# Dependence of the mean nearest-neighbour distance of Li5SbO5 (C2/m) on the strain along [001] under uniaxial stress

The aim is to find the strain along [001] under uniaxial stress at which the mean nearest-neighbour distance of Li5SbO5 (C2/m) reaches 2.0022 Å, within 0.0020 Å. Calculations with PET-OMat-S in UPET are used to answer this. Calculations are available only at the settings -3, -1.5, 0, +1.5 and +3 %.

The initial run is made at 0 % and gives 1.9834 Å. The value so far is too low. Since stretching a crystal usually moves its atoms apart, the next run used +1.5 %, which gave 1.9953 Å. A linear estimate from the last two results places the target near +2.4 %. The closest setting that can be used is +3 %, and it yields 2.0033 Å. This meets the target of 2.0022 Å within the tolerance, and the search concludes after three runs.

The following table summarizes every run in the order in which it was performed.

| strain (%) | mean nearest-neighbour distance (Å) |
|---|---|
| 0 | 1.9834 |
| 1.5 | 1.9953 |
| 3 | 2.0033 |